# Finding a crystal with a target density among crystals of two elements

The question is which of 16 crystals of two elements has a density of 2.240 g/cm³, within 0.500 g/cm³. The density is calculated for one candidate at a time with r2SCAN in VASP.

For each candidate, the known mean atomic mass is given in the following table.

| candidate | structure | mean atomic mass (u) |
|---|---|---|
| Ge3Sn | Fm-3m | 84.1 |
| Ta2C | CdI2 type | 124.6 |
| NaSi2 | P4_132 | 26.4 |
| MgZr | R-3m | 57.8 |
| PdSb2 | Pa-3 | 116.6 |
| Tl3Fe | P4_2/mnm | 167.2 |
| Ta2Cl | C2/m | 132.4 |
| MgS | zinc blende | 28.2 |
| TaAg | Cmmm | 144.4 |
| TbTe | rock salt | 143.3 |
| PdSb | NiAs type | 114.1 |
| LaAs | rock salt | 106.9 |
| IrO2 | I4_1/amd | 74.7 |
| Ag3Sn | P6_3/mmc | 110.6 |
| GaTe | rock salt | 98.7 |
| Si5Sn | P-6m2 | 43.2 |

In crystals of two elements, the mean atomic mass and density have tended to move together in earlier results: a higher mean atomic mass mostly means a higher density. That guides the search. The first candidate is Ag3Sn, with a density of 9.724 g/cm³. This is too high. Going to a lower mean atomic mass leads to MgS, at 28.2 u, which gives 2.073 g/cm³. So this is the one, and the search ends after two runs.